At which biaxial strain in the (0001) plane does the volume per atom of AlGaIn2N4 (P3m1) come to 13.338 Å³, within 0.020 Å³? This is determined here by calculations with PBEsol, carried out in VASP. Runs can be performed at -1, -0.5, 0, +0.5 and +1 %, and at no settings in between.

The search begins at 0 %, with a result of 13.154 Å³. At this point the result is too low. It is known that stretching a crystal usually gives it more volume. This points the search toward +0.5 %, where the value is 13.244 Å³. From the last two runs, a linear estimate puts the target at about +1.02 %. The closest setting available is +1 %, and there the result is 13.332 Å³. The result lies within the tolerance, and the search is complete after three runs.